Runs with PBEsol in GPAW are used to find the strain along [001] under uniaxial stress at which Li4Fe4BiAs3 (P4mm) reaches a mean nearest-neighbour distance of 2.467 Å. A deviation of up to 0.001 Å is accepted. The runs are limited to -2.4, -1.6, -0.8 and 0 %.

At 0 %, the first run yields 2.479 Å. So far the result is too high. Since stretching a crystal usually moves its atoms apart, the next run uses -0.8 %. The result is 2.474 Å. A linear estimate from the last two runs points to about -1.92 %. We run at -1.6 %, the closest setting available. The result is 2.467 Å. The result lies within the tolerance. No further runs are needed.